Question: which strain along [001] under uniaxial stress brings the density of HgCdTe2 (P4/mmm) to 8.882 g/cm³, within 0.006 g/cm³? We use LDA calculations in CP2K 2026.2 to find out. Only the settings -0.75, 0, +0.75 and +1.5 % can be used for the runs.

First we calculate at 0 %. This gives 8.849 g/cm³. The current value is too low. Because stretching a crystal usually lowers its density, the next setting is -0.75 %. This run gives 8.886 g/cm³. This lies within the tolerance. The search took two runs. If we interpolate between the runs, we get exactly 8.882 g/cm³ at about -0.669 %.